Search for V3As (Pm-3n): at what biaxial strain in the (110) plane is the maximum zone-centre phonon frequency without LO shift equal to 310 cm⁻¹, within 1 cm⁻¹? Each run is an r2SCAN calculation in the unnamed code. Runs are available only at 0, +0.5, +1 and +1.5 %.

The search starts at 0 %. The result is 324 cm⁻¹. First run: extreme setting, value too high. Remaining settings lie on one side. Run at +0.5 % gives 319 cm⁻¹. By a straight line through the last two results, the target lies near +1.40 %. So the next run is at +1.5 %. It gives 309 cm⁻¹. This is within the tolerance. The search ends.